Which of 16 films with (11-20) faces has an electron affinity of 2.77 eV, within 0.06 eV? We calculate the electron affinity with HSE06 in VASP, one candidate at a time. A relaxation with PBEsol precedes these calculations and supplies the structures.

The table below lists the band gap of every candidate, taken from earlier calculations.

| candidate | crystal structure | film | band gap (eV) |
|---|---|---|---|
| Cd3TeSeS(11-20) | P3m1 | 8.7 Å | 2.3 |
| ZnCdTe2(11-20) | P3m1 | 4.4 Å | 3.3 |
| Al2SbAs(11-20) | R3m | 4.2 Å | 2.3 |
| Al2TeC(11-20) | R3m | 9.1 Å | 1.1 |
| YInTeSe(11-20) | R3m | 4.2 Å | 2.3 |
| Cd2AsCl(11-20) | R3m | 8.8 Å | 1.6 |
| Al4C3(11-20) | R-3m | 6.7 Å | 2.2 |
| AlGaSbP(11-20) | P3m1 | 8.2 Å | 1.8 |
| Al2AsP(11-20) | R3m | 11.8 Å | 1.8 |
| In2SbAs(11-20) | R3m | 4.4 Å | 1.9 |
| InN(11-20) | wurtzite | 5.3 Å | 1.3 |
| Sn2SeS(11-20) | R-3m | 4.1 Å | 1.8 |
| Mg3ZnO4(11-20) | R-3m | 7.5 Å | 2.8 |
| Si2GeSn(11-20) | R3m | 4.1 Å, H-capped | 2.8 |
| ZnAlPS(11-20) | – | 13 Å, P at the surface | 2.6 |
| AlInAsP(11-20) | P3m1 | 4.1 Å | 2.8 |

Among films with (11-20) faces, a larger band gap mostly goes with a smaller electron affinity, as earlier results show. The search uses this to choose its candidates.

Starting with In2SbAs(11-20), we find an electron affinity of 3.37 eV. Since the value is too high, we choose ZnAlPS(11-20), with a larger band gap of 2.6 eV. The calculation gives 3.82 eV. Against the rule of thumb, ZnAlPS(11-20) takes us further from the target. The band gap does not decide the outcome alone. A larger band gap should bring the value down, so we try ZnCdTe2(11-20) (3.3 eV) and find 2.80 eV. With this result, the search has found the crystal it needs.